Searching crystals of space group Imm2 for a target band gap

Here, 10 crystals of space group Imm2 are candidates. One of them should have a band gap of 1.34 eV, within 0.20 eV. The candidates are calculated one by one with TPSS, using VASP. The crystal structures were relaxed beforehand with PBEsol. This is a different method.

The mean atomic mass of each candidate is available beforehand. It is shown here.

| candidate | mean atomic mass (u) |
|---|---|
| GaB2Sb2As | 68.3 |
| Sr6GeSnO2 | 74.9 |
| CrW2MoO12 | 44.2 |
| Nb2AsP | 72.9 |
| GeBi2Te3Se | 136.1 |
| Mg2SnH2O5 | 24.9 |
| Mg2GeH2O5 | 20.3 |
| Mg2SiH2O5 | 15.9 |
| Al3CoCu3 | 47.2 |
| GaIn2Sb2P | 95.6 |

Among crystals of space group Imm2, a higher mean atomic mass has mostly been found together with a smaller band gap. The choice of candidates is guided by this.

The first candidate is GaIn2Sb2P. Its band gap comes out as 0.00 eV.

The result is too low. A lower mean atomic mass is therefore sought. Nb2AsP is chosen (72.9 u), and it gives 0.00 eV.

Too low a value is found. Next comes CrW2MoO12, whose mean atomic mass is lower, at 44.2 u. The result is 0.31 eV.

The value is too low. The next candidate, Mg2SnH2O5, has a lower mean atomic mass (24.9 u). For it, 2.60 eV is obtained.

The search ends without a match. From the results so far and the search rule, the wanted crystal should have a mean atomic mass between 24.9 u and 44.2 u. No untried candidate falls in this range. The closest result was obtained for CrW2MoO12, at 0.31 eV.